For LiZnP (half-Heusler), the thickness of a film with (110) faces is varied until the ionisation energy reaches 4.136 eV within 0.007 eV. Each run is a WC calculation in SIESTA 5.4.2. No values are stored for settings other than 6.1, 10.2, 14.2 and 18.3 Å.

At 10.2 Å, the starting run gives 4.020 eV. At this point the value is too low. To find out which way to go, a run at 14.2 Å is added, and it gives 4.004 eV. Moving in this direction took the value further from the target, so the next run switches sides to 6.1 Å. It gives 4.135 eV. Since this lies within the tolerance of the target, no further runs are needed.